This search covers 11 crystals that contain silver, and the aim is a transverse speed of sound of 0.98 km/s within 0.06 km/s. Candidates are calculated one by one with CHGNet 0.3.0 in the chgnet package.

From earlier calculations, the mean nearest-neighbour distances of the candidates are as follows.

| candidate | mean nearest-neighbour distance (Å) |
|---|---|
| MgAg3 (Cu3Au type) | 2.95 |
| Ag3Au (Cu3Au type) | 2.94 |
| AgSn2SbO6 (R3) | 2.07 |
| ZnAg3 (Cu3Au type) | 2.90 |
| CdAg (WC type) | 2.98 |
| AlCoAgO3 (Imm2) | 1.99 |
| TiAg2MoO6 (P4/mmm) | 2.07 |
| Hf2AgSbO6 (R3) | 2.06 |
| Ag3Hg (Cu3Au type) | 3.00 |
| NaTiAgWO6 (R3) | 1.99 |
| ScAg (CsCl type) | 2.98 |

The choice draws on earlier results for crystals that contain silver: those with a larger mean nearest-neighbour distance mostly show a lower transverse speed of sound.

First in line is MgAg3, whose transverse speed of sound is 1.31 km/s.

Since the result is above the target, the next candidate has a larger mean nearest-neighbour distance. The choice is Ag3Hg (3.00 Å), which gives 0.93 km/s.

Thus the crystal being looked for is found after two runs.